Biaxial strain in the (001) plane required for a target in-plane stress in CeFeSi (P4/nmm)

Sought: the biaxial strain in the (001) plane that gives CeFeSi (P4/nmm) an in-plane stress of -3.548 GPa ± 0.700 GPa. Method: PBE. Program: VASP 6.6.1. Calculations are available only at -3, -1.5, +1.5 and +3 %.

At +3 %, the calculation yields 6.257 GPa. It is known that more stretching needs more tensile stress. As the value so far is too high, the search continued with +1.5 %. The result was 3.228 GPa. By a linear estimate from the two latest runs, the target lies at about -1.9 %. The run is made at -1.5 %, the nearest possible setting, and gives -3.557 GPa. This satisfies the tolerance for the target value -3.548 GPa, and the search ends after three runs.